## Screening crystals that contain tungsten for a chosen mean nearest-neighbour distance

Out of 12 crystals that contain tungsten, which has a mean nearest-neighbour distance of 1.9156 Å, within 0.0300 Å? I computed candidates one after another with CHGNet 0.3.0 in the chgnet package.

For all candidates the mean atomic mass is known already:

<table>
<tr><th>candidate</th><th>mean atomic mass (u)</th></tr>
<tr><td>WSiO4 (P-42_1m)</td><td>46.0</td></tr>
<tr><td>WGe3Pb3O12 (R3)</td><td>64.0</td></tr>
<tr><td>W4MoN5 (Cm)</td><td>90.1</td></tr>
<tr><td>PtW (Pmma)</td><td>189.5</td></tr>
<tr><td>NbW2O8 (Cmmm)</td><td>53.5</td></tr>
<tr><td>V2W3C2N3 (Pm)</td><td>71.9</td></tr>
<tr><td>NbW2Si6 (Fmmm)</td><td>69.9</td></tr>
<tr><td>W2MoN3 (I4/mmm)</td><td>84.3</td></tr>
<tr><td>K2AuWF6 (Fm-3m)</td><td>57.3</td></tr>
<tr><td>WBrN (Cmmm)</td><td>92.6</td></tr>
<tr><td>W3MoO12 (Im-3m)</td><td>52.5</td></tr>
<tr><td>W6MoN7 (P-6m2)</td><td>92.6</td></tr>
</table>

Among crystals that contain tungsten, those with a higher mean atomic mass have mostly had a larger mean nearest-neighbour distance in earlier results. That guides which candidate to try.

W6MoN7 goes first and gives a mean nearest-neighbour distance of 2.1950 Å.

Too high. A lower mean atomic mass should help, so NbW2O8 (53.5 u) comes next and yields 1.9728 Å.

Above the target. A lower mean atomic mass is tried with WSiO4 (46.0 u), which gives 1.8315 Å.

Too low. A higher mean atomic mass should help, so the next candidate is W3MoO12, with a mean atomic mass of 52.5 u. It gives 1.9277 Å.

That is the one, so no further candidates need to be checked.